## Finding the thickness of a hydrogen-capped film with (10-11) faces that gives C (R-3) a chosen minimum direct gap

At what thickness of a hydrogen-capped film with (10-11) faces does the minimum direct gap of C (R-3) come to 5.061 eV, within 0.010 eV? Calculations with HSE06@PBE in GPAW answer this. The structures used here come from an earlier relaxation with PBEsol. The available settings are limited to 4, 7.1, 10.3 and 13.4 Å.

The first run, at 4 Å, gives 5.276 eV. The first run already used a setting at one end of the range, and its result came out too high. That leaves only the settings on one side, so the next run uses 10.3 Å, which gives 5.059 eV. That is within the tolerance, so the search ends here.